This section determines, by calculation with rev-vdW-DF2 in VASP, the strain along [11-20] under uniaxial stress that gives BN (P6_3/mmc) a density of 2.320 g/cm³ to within 0.005 g/cm³. At settings other than -2.4, -1.2, 0, +1.2 and +2.4 %, no runs could be done.

Starting at 0 %, one obtains 2.307 g/cm³. It is known that stretching a crystal usually lowers its density. With the current value too low, the search therefore moves to -1.2 %, where the result is 2.331 g/cm³. No available setting meets the tolerance. The target of 2.320 g/cm³ lies between the results for the neighbouring settings -1.2 % and 0 %, of which -1.2 % comes closer, at 2.331 g/cm³. A straight line through the two results reaches the target near -0.6 %.